## Minimum direct gap of LaTa2AgO7 (I-4m2) as a function of strain along [110] under uniaxial stress

The goal is a minimum direct gap of 1.425 eV for LaTa2AgO7 (I-4m2), within 0.006 eV. The setting varied is the strain along [110] under uniaxial stress. Calculations use PBE in VASP. Runs are possible only at the following settings: -2, -1, 0, +1 and +2 %.

A first calculation is made at 0 %. It returns 1.507 eV. The first value exceeds the target. To find the direction, a second run is made at −1 %. Its result is 1.523 eV. The direction was wrong. A run at +2 %, on the opposite side, follows. The result is 1.421 eV. This value lies within the tolerance. The search is complete after three runs.